Results of the effective hole mass search over crystals that contain tellurium

Here is the search for an effective hole mass of 0.601 mₑ, within 0.020 mₑ, among 10 crystals that contain tellurium. Each candidate was calculated in turn with PBE in FLEUR. The crystal structures were relaxed with PBEsol before these calculations.

The table below collects the band gap of the candidates from earlier calculations.

```
candidate,band gap (eV)
NaCdCuTe2 (P-4m2),0.4
MgCd2Te3 (P3m1),1.1
Mg2TeS (P-4m2),1.7
LiInTe2 (I4/mcm),0.4
Ba2TeSe (P4/mmm),1.7
Zn2HgTe3 (P6_3mc),0.3
Mg3Te2Se (P-3m1),0.5
In2CdTe4 (I-4),0.9
Na2Te (antifluorite),2.1
Ba3SrTe4 (Pm-3m),1.6
```

Among crystals that contain tellurium, a larger band gap has mostly gone with a larger effective hole mass in earlier results. That steered which candidate I picked next.

I started with Na2Te, which gave 0.645 mₑ.

To bring the value down, I chose Mg2TeS, with a smaller band gap of 1.7 eV, and it gave 0.596 mₑ.

That matches the target of 0.601 mₑ, so the search among the crystals ended here after two runs.